Finding the biaxial strain in the (001) plane at which Zn4HgTeSe4 (Imm2) reaches a set strain normal to the plane

Question: at which biaxial strain in the (001) plane does the strain normal to the plane of Zn4HgTeSe4 (Imm2) reach 2.019 %, within 0.300 %? I answer it with PBE calculations in VASP. My calculations are restricted to -2.4, -1.2, +1.2 and +2.4 %, so the answer has to come from those runs.

At +1.2 % the first run gives −1.435 %. A crystal that is stretched in a plane usually gets thinner across it. With the current value too low, that points me to −2.4 %, and the run there gives 2.787 %. Drawing a straight line through the last two results, I expect the target near −1.7 %. I run the closest setting, −1.2 %, and get 1.413 %. Neither −2.4 % nor −1.2 % gets within the tolerance of the target, although 2.019 % lies between their results and no setting lies between them. I record −1.2 % as closest, at 1.413 %. By linear interpolation, 2.019 % would be reached at about −1.7 %.